## Density of states near the Fermi level of TcN (NiAs type) as a function of biaxial strain in the (0001) plane

Calculations with PBE in FLEUR MaX-R8.1 are used to find the biaxial strain in the (0001) plane that gives TcN (NiAs type) a density of states near the Fermi level of 0.676 states/eV per atom, with a tolerance of 0.007 states/eV per atom. Runs are available at -1.2, 0, +1.2 and +2.4 % and at no intermediate or further settings.

The first calculation is done at 0 % and gives 0.652 states/eV per atom. The result is too low. A second run at +2.4 % is needed to see the direction of the change and gives 0.704 states/eV per atom. A linear estimate based on the last two runs gives +1.1 %. This is rounded to the nearest available setting, +1.2 %, which gives 0.681 states/eV per atom. This meets the target within the tolerance. The search stops here, with three runs made in total.